Strain along [111] under uniaxial stress needed for a chosen volume per atom in InAs (zinc blende)

We looked for the strain along [111] under uniaxial stress at which the volume per atom of InAs (zinc blende) comes to 28.488 Å³, allowing a tolerance of 0.020 Å³. Each run used PET-OMat-S+D3(BJ) in UPET 0.3.1. Bear in mind that we can only look at -1.5, -0.75, 0, +0.75 and +1.5 %, since those are the settings for which runs can be done here.

A first calculation at 0 % yields 28.601 Å³. The value so far is too high. Since stretching a crystal usually gives it more volume, the next setting to try is -0.75 %, which gives 28.484 Å³. That is close enough to the target of 28.488 Å³, and the search ends.